This section searches 10 crystals of three elements for one with a Young's modulus of 25.6 GPa, within 6.0 GPa, calculating one candidate at a time with SevenNet-l3i5 in SevenNet.

For each candidate, earlier calculations provide the mean nearest-neighbour distance:

| candidate | structure | mean nearest-neighbour distance (Å) |
|---|---|---|
| NaAgSe | P4/mmm | 2.8538 |
| LaNiPt4 | Cmmm | 2.7107 |
| K5AgSe3 | P-62m | 3.0197 |
| Hg6Sb3As | R-3m | 2.8821 |
| Cu2IBr | Pmc2_1 | 2.5332 |
| NbPbO3 | cubic perovskite | 2.2287 |
| Rh3Si2Se2 | R-3m | 2.4369 |
| HfTa3O8 | C2/m | 2.0435 |
| Na3NbS4 | P-43m | 2.5008 |
| Co2AuSn | P-6m2 | 2.5114 |

Earlier results for crystals of three elements show that those with a larger mean nearest-neighbour distance mostly have a lower Young's modulus. This guides the choice of candidates.

The search begins with NbPbO3, which gives 165.0 GPa.

Too high. Moving to a larger mean nearest-neighbour distance, the next choice is NaAgSe (2.8538 Å), which yields 26.4 GPa.

The target of 25.6 GPa is met within the tolerance by this crystal, and no further candidates are needed.